The question is which of 14 crystals that contain copper has an elastic constant C33 of 128.7 GPa, within 6.0 GPa. The elastic constant C33 is calculated with PET-OMat-S in UPET, one candidate at a time.

Here is the volume per atom for each candidate, taken from earlier calculations:

```
candidate             volume per atom (Å³)
CoCu2Ag (R-3m)                       13.23
AlCuSiSe4 (I-4)                      23.26
Al2CuAsSe2 (I-4m2)                   22.62
Cu6Te2SeS3 (P3m1)                    20.35
TiCuIrW (P4mm)                       14.61
InCuAuBi (P3m1)                      22.60
Zn5CuO6 (P3m1)                       12.30
CaCu2GeSe4 (I-42m)                   24.61
NiCuSnBi (P3m1)                      19.48
TaCu3Se4 (I-42m)                     22.31
Cu2AgN (P4/mmm)                      15.76
In2Cu3Ag (P3m1)                      17.43
NaLi2ZrCuSe4 (P-42m)                 26.71
Al2CuAg2 (R3m)                       15.97
```

Earlier results for crystals that contain copper show that those with a larger volume per atom mostly have a lower elastic constant C33, which helps guide the choice.

A first run on TaCu3Se4 yields 80.3 GPa. To bring the value up, NiCuSnBi is next, as its volume per atom is smaller (19.48 Å³). The result is 126.5 GPa. It falls within the tolerance, so the crystal has been found.